## A target substitution energy sought within bismuth-doped crystals

From a set of 11 bismuth-doped crystals, a crystal with a substitution energy of 1.625 eV (tolerance 0.200 eV) is sought. The calculations are carried out with PBE in VASP, for one candidate at a time.

The table below shows the distance to the site's neighbours of each candidate, as obtained in earlier calculations.

| candidate | crystal structure | defect | mean distance to neighbours (Å) |
|---|---|---|---|
| SrMg2FeH8 | P-3m1 | Bi-doped, cell of 36 atoms | 2.3826 |
| Ni3Pd3Si2Ge | P-6 | Bi-doped, cell of 27 atoms | 2.6976 |
| Ba2SrTi3O9 | P3m1 | Bi-doped, cell of 30 atoms | 2.1555 |
| GeSb2Te4 | R-3m | Bi-doped, cell of 28 atoms | 3.1469 |
| Si5Sn | P2/m | Bi-doped, cell of 24 atoms | 2.7370 |
| Mn2As | P4/nmm | Bi-doped, cell of 24 atoms | 2.7428 |
| Ge3N4 | I-43d | Bi-doped, cell of 28 atoms | 2.1988 |
| AlGa2As2N | Imm2 | Bi-doped, cell of 30 atoms | 2.6361 |
| AlGa2As3 | P3m1 | Bi-doped, cell of 24 atoms | 2.6677 |
| MgF2 | Imma | Bi-doped, cell of 24 atoms | 2.4202 |
| MgZnO2 | P4/mmm | Bi-doped, +3% biaxial strain in the (001) plane, cell of 32 atoms | 2.3365 |

Among bismuth-doped crystals, earlier results indicate that a larger distance to the site's neighbours mostly goes with a lower substitution energy. The choice of candidates follows this trend.

Calculated first, Bi-doped MgZnO2 gives a substitution energy of 3.858 eV. Too high, so Bi-doped AlGa2As2N is tried next, with a larger distance to the site's neighbours of 2.6361 Å. Its result is 1.696 eV. The deviation from the target is within the tolerance, which identifies this crystal as the one sought.